Picking a crystal with a set effective electron mass from crystals of space group Cm that contain phosphorus

To find a crystal among 11 crystals of space group Cm that contain phosphorus with an effective electron mass of 0.092 mₑ (within 0.007 mₑ), I calculated candidates one at a time using PBEsol in VASP.

Here is the band gap for each candidate, taken from earlier calculations:

```
candidate      band gap (eV)
AlGa2In2AsP4            1.04
Ga5BP6                  1.06
Al3In3SbAs2P3           0.65
Ga5As4P                 0.68
Al2GaSb2P               0.68
Ga5InAs5P               0.38
Al2Ga3InAs5P            0.63
Al2Ga4SbAs3P2           0.42
Ga2InAsP2               0.81
Ga4InSb2P3              0.32
Al3In3As4P2             0.88
```

The choice is guided by a trend seen in earlier results for crystals of space group Cm that contain phosphorus: a larger band gap mostly goes with a larger effective electron mass.

First up is Ga2InAsP2, which gives 0.060 mₑ. With the last result too low, Al3In3As4P2 follows (band gap 0.88 eV, which is larger), and it gives 0.072 mₑ. Drawing a straight line through the last two points, the target sits near a band gap of 1.00 eV. The closest remaining candidate is AlGa2In2AsP4 at 1.04 eV, which gives 0.088 mₑ. Close enough: this is the crystal that was wanted.